I want to find which of 10 sheets that contain indium has a band gap of 1.248 eV, within 0.070 eV. I calculate the band gap one candidate at a time with LDA in CP2K.

I list the mean nearest-neighbour distance of each candidate here, as known from earlier calculations.

```
candidate            form  mean nearest-neighbour distance (Å)
GaIn5S6      single layer                               2.4358
In2GeTe4     single layer                               2.8651
InGeBiTe4    single layer                               2.9357
In6Se5S      single layer                               2.5836
GaInS2           3 layers                               2.4129
In4TeSeS2    single layer                               2.5605
ZnIn2Te4     single layer                               2.7272
Ga2InSb3Te9  single layer                               2.8784
GaIn5Te6     single layer                               2.7088
InSbTe2Se        2 layers                               2.8924
```

Earlier results for sheets that contain indium show that those with a larger mean nearest-neighbour distance mostly have a smaller band gap. I use this to guide the choice.

The first run, on GaIn5Te6, gives 1.615 eV. The result is too high. Next is In2GeTe4, whose mean nearest-neighbour distance is larger at 2.8651 Å, and it gives 0.000 eV. Going by a straight line through the last two results, the target lies near a mean nearest-neighbour distance of 2.7443 Å. The closest remaining candidate is ZnIn2Te4, at 2.7272 Å, which gives 0.000 eV. After three runs, I have not found a suitable crystal. The results and the search rule place the wanted mean nearest-neighbour distance between 2.7088 Å and 2.7272 Å, and no remaining candidate lies there. GaIn5Te6 came closest, with 1.615 eV.